### Screening crystals that contain molybdenum by density

We search 12 crystals that contain molybdenum for one with a density of 11.1 g/cm³, within 0.3 g/cm³. Each candidate is calculated in turn with PET-OMat-S in UPET 0.3.1. We already know the mean atomic mass of all candidates. It is listed here.

```
candidate	structure	mean atomic mass (u)
ZrMoSiC	R3m	56.8
NbMo7N8	P3m1	54.8
TaW14Mo	I-42m	178.2
MoSi	P2_13	62.0
V2MoN3	Immm	40.0
Ta5MoC6	C2/m	89.4
Cr2WMoN4	Fmm2	55.0
W2Mo4Si3	C2	92.9
Ta2Mo4CN5	P3m1	69.0
MoTe3O12	Cmmm	41.9
Ti2PtMo	Heusler	96.7
Ti4Mo2BN	P-3m1	51.0
```

In earlier results for crystals that contain molybdenum, a higher mean atomic mass usually came with a higher density. The search makes use of this. The search begins with Cr2WMoN4. Its calculated density is 9.9 g/cm³. We need a higher value, so we choose Ta2Mo4CN5 with its higher mean atomic mass of 69.0 u. It gives 11.0 g/cm³. This crystal is the one we were looking for.